We search 8 crystals of space group Cm for an effective electron mass of 0.256 mₑ, within 0.005 mₑ, calculating one candidate at a time with PBE+D3 in CP2K 2026.2.

Here is the band gap for each candidate, taken from earlier calculations.

\begin{tabular}{lr}
\hline
candidate & band gap (eV) \\
\hline
Zn4B3SbO10 & 2.441 \\
MgZnCdO3 & 0.863 \\
MgZnSe2 & 1.724 \\
AlGa2InSe6 & 0.370 \\
AlGa2InO6 & 1.686 \\
MgZn3Cd2O6 & 0.569 \\
LuGa3O6 & 2.111 \\
AlGa2InS6 & 1.001 \\
\hline
\end{tabular}

We lean on a trend from earlier results. In crystals of space group Cm, the ones with a larger band gap mostly show a larger effective electron mass, and that tells us where to look. First up is MgZn3Cd2O6. It comes out at 0.124 mₑ. Since we're below the target, we try AlGa2InS6, with its larger band gap of 1.001 eV. It gives 0.165 mₑ. If we draw a straight line through the last two points, the target sits near a band gap of 1.960 eV. The closest remaining candidate is LuGa3O6, at 2.111 eV, and it gives 0.258 mₑ. So this is the crystal we are looking for, and we stop after three runs.